**Search over pressure for the target mean nearest-neighbour distance of W2Mo2Se5S3 (P3m1)**

The task is to determine the pressure that brings the mean nearest-neighbour distance of W2Mo2Se5S3 (P3m1) to 2.4451 Å within 0.0010 Å. All runs use PBE+D3(BJ) in VASP. The accessible settings are limited to 0, 2, 4, 6 and 8 GPa.

The first run, at 0 GPa, gives 2.4689 Å.

The current value is too high. Since pressure usually brings the atoms closer together, the next run uses 4 GPa. It gives 2.4550 Å.

By a linear estimate, the target lies at about 6.8 GPa. Running at the nearest available setting, 6 GPa, gives 2.4488 Å.

From a straight line through the two latest results, the target falls at roughly 7.2 GPa. The closest available setting is 8 GPa. It yields 2.4430 Å.

The results for the adjacent settings 6 GPa and 8 GPa enclose 2.4451 Å, yet each lies outside the tolerance. The closest result belongs to 8 GPa and amounts to 2.4430 Å. Joining the two results by a straight line gives an estimate of about 7.3 GPa for the target.